AlN (zinc blende): the thickness of a film with (110) faces that gives an electron affinity of 2.934 eV within 0.020 eV is sought. Each run uses HSE03 in VASP 6.6.1. All structures were relaxed with PBE before these calculations. The available settings are 4.7, 6.2, 7.8 and 9.3 Å, and no others can be run.

Run 1: 9.3 Å, result 2.851 eV. Starting at an end of the range gave a value that was too low. That leaves settings on one side only. The next run uses 6.2 Å and gives 3.039 eV. Target bracketed by 6.2 Å and 9.3 Å. At 7.8 Å, in between, the result is 2.942 eV. Close enough to the target of 2.934 eV. Search finished.